Among 15 crystals that contain lutetium, a crystal with a minimum direct gap of 6.07 eV, within 0.20 eV, was sought. The minimum direct gap was calculated for one candidate at a time with HSE06@PBE in GPAW. The structures used in these calculations had previously been relaxed with PBE.

Each candidate is listed below with its mean atomic mass, which was available before the search.

| candidate | mean atomic mass (u) |
|---|---|
| BaCaLuAsO6 (P4_2/mmc) | 52.3 |
| LuYGaN3 (Imm2) | 62.6 |
| LuYAl2O6 (R32) | 41.4 |
| RbLuTeSe (Pmm2) | 116.8 |
| LaLuMgO4 (I4mm) | 57.5 |
| La3LuCl4O4 (I4mm) | 66.5 |
| LuIn3O6 (Cm) | 61.5 |
| Lu2TaNbO8 (C2) | 62.6 |
| LuAlCdC2 (P-4m2) | 67.7 |
| LuAlO3 (I4/mcm) | 50.0 |
| Lu4S3O3 (Cm) | 84.4 |
| LuYAl2O6 (Pmma) | 41.4 |
| LaLu2BiO6 (Pm) | 79.4 |
| Lu3TaO7 (Cmmm) | 74.4 |
| LuNbO4 (Pmc2_1) | 55.3 |

Earlier results for crystals that contain lutetium show that those with a higher mean atomic mass mostly have a smaller minimum direct gap. This trend guided the choice of candidates.

Starting with Lu3TaO7, the minimum direct gap comes out as 4.92 eV. The result is too low. The next candidate, LuIn3O6, has a lower mean atomic mass (61.5 u) and gives 3.13 eV. Against the rule of thumb, LuIn3O6 lies further from the target. Other factors than the mean atomic mass evidently matter. The search continues. Since the value falls short of the target, LuYAl2O6 (R32) was taken next because of its lower mean atomic mass of 41.4 u. The result is 7.14 eV. A straight line through the last two points reaches the target at a mean atomic mass of about 46.8 u. Among the candidates not yet calculated, LuAlO3 (50.0 u) is closest and yields 5.93 eV. This crystal is the one sought, and the search ends after four runs.